### Finding a crystal with a set density among crystals that contain chlorine

This search asks which of 10 crystals that contain chlorine has a density of 3.101 g/cm³, within 0.100 g/cm³. We calculate the density with PET-OMAD-S in UPET, one candidate at a time.

The table below lists the mean atomic mass of each candidate, which is already known.

| candidate | mean atomic mass (u) |
|---|---|
| Cu4I3Cl (P-43m) | 84 |
| CsKPdCl4 (Imma) | 60 |
| Cs2RbCl3 (P-3m1) | 76 |
| Cu2AuCl3 (P3m1) | 72 |
| Rb2PtCl4 (P4/mmm) | 73 |
| Cu4Br3Cl (P-43m) | 66 |
| K5PS4Cl2 (Amm2) | 35 |
| K3Sb2Cl9 (P321) | 49 |
| Ca2NCl (R-3m) | 32 |
| CsK3Cl4 (Pm-3m) | 49 |

Among crystals that contain chlorine, a higher mean atomic mass mostly goes with a higher density, according to earlier results. The search uses this to pick candidates.

We start with K5PS4Cl2, whose density comes out as 1.962 g/cm³. To raise the value, the next candidate is CsK3Cl4, with a higher mean atomic mass of 49 u. It gives 2.402 g/cm³. A straight line through the last two results puts the target at a mean atomic mass of about 71 u. Among the remaining candidates, Cu2AuCl3 comes nearest (72 u), and it gives 6.052 g/cm³. The result exceeds the target. We pick CsKPdCl4, with a lower mean atomic mass of 60 u, and obtain 3.078 g/cm³. This crystal meets the target, and the search ends.